## Volume per atom of MgZn2CdO4 (R3m) as a function of biaxial strain in the (11-20) plane

The aim here is to find the biaxial strain in the (11-20) plane at which MgZn2CdO4 (R3m) has a volume per atom of 12.909 Å³, within 0.010 Å³. The volume per atom was calculated with PBEsol in Quantum ESPRESSO 7.5. Only the settings 0, +0.75, +1.5 and +2.25 % are accessible in these calculations.

The search begins at +1.5 %, with a result of 13.005 Å³. Our value is too high. We know that stretching a crystal usually gives it more volume, so the next setting to try is 0 %, and it yields 12.812 Å³. The linear estimate based on the last two runs is about +0.75 %. At +0.75 %, the nearest setting available, the result is 12.906 Å³. This is within the tolerance, so the search is complete.